Using SCAN in VASP, we look for a crystal with a band gap of 1.94 eV, within 0.20 eV, among 14 crystals that contain hafnium. The candidates are calculated one by one. The structures used here come from an earlier relaxation with PBE. For every candidate, the mean atomic mass is known in advance. Here are the values:

```
candidate   structure  mean atomic mass (u)
HfSiC2            R3m                    58
SrCaHf2O6      P4/mmm                    58
HfSn5C6          P31m                    70
HfAu2S3            Cc                   111
Hf3MoC2N2        P4mm                    85
CaHfAl2O6         R32                    37
Hf2TaC3          Immm                    96
Hf2TiWSi8        C222                    68
HfAl2PbO6        Imm2                    54
BaZrHfSnO6        R3m                    62
CsYHf2O6       P4/mmm                    67
HfSiO4       I4_1/amd                    45
Sr2ZrHfO6        Pmma                    54
HfO2           Pca2_1                    70
```

Earlier results for crystals that contain hafnium show that those with a higher mean atomic mass mostly have a smaller band gap. We use this to guide the choice. First we calculate Hf2TaC3 and obtain 0.00 eV. The result is below the target. We therefore pick a crystal with a lower mean atomic mass, HfSn5C6 (70 u), and get 1.82 eV. This lies within the tolerance of the target, so we have found our crystal.